**Selecting a crystal from crystals of space group P6_3mc by its minimum direct gap**

To find the crystal among 8 crystals of space group P6_3mc whose minimum direct gap is 1.561 eV, within 0.050 eV, the candidates were calculated one by one with GPAW 26.7.0 at the PBE0@PBE level. All calculations were done on structures that had previously been relaxed with r2SCAN.

The following table gives the mean atomic mass of each candidate, which was known before the search.

```
candidate,mean atomic mass (u)
Ga3InN4,48
HfSiC2,58
ZnHgS2,83
ZnTe,96
Cd4HgSe5,105
ZnS,49
NaSnP,58
Cd3TeSe2,104
```

Earlier results for crystals of space group P6_3mc show that those with a higher mean atomic mass mostly have a smaller minimum direct gap, and this trend was used to guide the choice of candidates.

1. I started with ZnHgS2, and its minimum direct gap comes out as 2.056 eV.
2. The value is above the target, so the search moves to a candidate with a higher mean atomic mass. This is ZnTe, whose mean atomic mass is 96 u, and it gives 2.814 eV.
3. Contrary to the rule of thumb, the result for ZnTe went away from the target, showing that the mean atomic mass is not all that counts, and so the search carries on. Because the last result is too high, Cd4HgSe5 was taken next, as its mean atomic mass of 105 u is higher, and the calculation gives 1.585 eV.

This meets the target of 1.561 eV within the tolerance, so the search ends with this crystal after three runs.